Which of 14 point defects in crystals that contain silicon has a maximum gap near the Fermi level of 0.998 eV, within 0.100 eV? I calculate the maximum gap near the Fermi level with r2SCAN+D3(BJ)-ATM in the unnamed plane-wave code, one candidate at a time. The table gives the distance to the site's neighbours of each candidate, taken from earlier calculations.

```
candidate,crystal structure,defect,mean distance to neighbours (Å)
MgCu2SiS4,Pmn2_1,"In-doped, cell of 32 atoms",2.435
In2Si2O7,Fd-3m,"Ge-doped, cell of 44 atoms",1.879
CdSiP2,I-42d,25% Zn,2.414
Ag2HgSiTe2Se2,C2,"Li-doped, cell of 32 atoms",2.662
Ca3SiO,Imma,"Bi-doped, cell of 40 atoms",3.399
CdSiAs2,I-42d,"Hg-doped, cell of 40 atoms",2.642
ZnSiO3,R-3,25% Sn,2.017
ZrSiO4,I4_1/a,"S-doped, cell of 24 atoms",2.159
SiO2,P4_2/mnm,"Zn-doped, cell of 24 atoms",1.933
HfSiO4,I4_1/amd,12.5% V,2.109
ZnAg2SiO4,Pc,"Cu-doped, cell of 32 atoms",1.965
SiS2,P2_1/c,"Ge-doped, cell of 36 atoms",2.222
CuAgHgSiSe4,I-4,"Cd-doped, cell of 32 atoms",2.682
InSiTe3,P-31m,"Bi-doped, cell of 30 atoms",2.656
```

In earlier results for point defects in crystals that contain silicon, the maximum gap near the Fermi level mostly went down when the distance to the site's neighbours went up. This guides the search. The first candidate is ZnSiO3 with 25% Sn, with a maximum gap near the Fermi level of 3.850 eV. That is too high, so I take a crystal with a larger distance to the site's neighbours next: Cd-doped CuAgHgSiSe4, whose distance to the site's neighbours is 2.682 Å. It gives 0.277 eV. A straight line through the last two results puts the target at a distance to the site's neighbours of about 2.548 Å. Of the candidates left, Hg-doped CdSiAs2 comes nearest, with 2.642 Å, and it gives 1.067 eV. This is the crystal I was looking for, so the search ends here.